Looking through crystals that contain sodium for a target formation energy

To find, among 13 crystals that contain sodium, the one with a formation energy of −1.252 eV/atom, within 0.050 eV/atom, I calculated the candidates one by one using PBEsol in VASP.

The table below lists the mean nearest-neighbour distance of each candidate, taken from earlier calculations.

```
candidate	structure	mean nearest-neighbour distance (Å)
Na2Ag2TeSe	P4mm	2.88
KNaLi6Pb2O8	P1	2.02
NaLiBi2Te4	I-4m2	3.09
Na2Se3	Cmc2_1	2.68
KNa5Au2O2	I4/mmm	2.50
BaNa2BrN	P4/mmm	2.65
Na2PtGeO4	P-3m1	2.11
Na6CdBr8	Fm-3m	2.87
Na2ReCl6	Fm-3m	2.57
Na2CdS2	Ibam	2.62
Na2CoNiO4	P-3m1	2.04
NaGe2	CdI2 type	2.68
NaFeAs	P4/nmm	2.53
```

The choice was guided by earlier results for crystals that contain sodium, where those with a larger mean nearest-neighbour distance mostly also have a higher formation energy. The first candidate was Na2ReCl6, with a formation energy of −1.121 eV/atom. That is too high, so next I took a crystal with a smaller mean nearest-neighbour distance: KNa5Au2O2, whose mean nearest-neighbour distance is 2.50 Å. It gave −0.750 eV/atom. The result for KNa5Au2O2 moved away from the target, against the rule of thumb, so the mean nearest-neighbour distance is clearly not all that counts. I carried on with the search from there. Being too high, the result pointed to a crystal with a smaller mean nearest-neighbour distance. That was Na2PtGeO4, at 2.11 Å, with a result of −0.869 eV/atom. Since the result was above the target, I moved to KNaLi6Pb2O8, with a smaller mean nearest-neighbour distance of 2.02 Å, and got −1.591 eV/atom. From a straight line through the last two results I estimated a mean nearest-neighbour distance of about 2.06 Å, and Na2CoNiO4, at 2.04 Å, was the closest one still untried. Its result was −1.278 eV/atom. That matches −1.252 eV/atom, so this crystal is the one the search was after.